Finding the biaxial strain in its plane that gives GaInSeS (single layer) a wanted ionisation energy

Our aim is to tune the biaxial strain in its plane until the ionisation energy of GaInSeS (single layer) equals 6.255 eV within 0.020 eV, with every step computed using HSE06@PBE in GPAW 26.7.0. Before these calculations, the crystal structures had been relaxed with a different method, namely r2SCAN. For this question we are restricted to runs at -1, -0.5, 0, +0.5 and +1 %.

We begin at 0 %, where the calculation yields 6.407 eV. So far the value is above the target. To learn which way to go, we make a second run at −0.5 %, and it returns 6.328 eV. A linear estimate from the last two runs places the target at roughly −0.96 %, so the next run is at the nearest available setting, −1 %. It gives 6.246 eV. That is within the tolerance around the target of 6.255 eV, which brings the search to an end.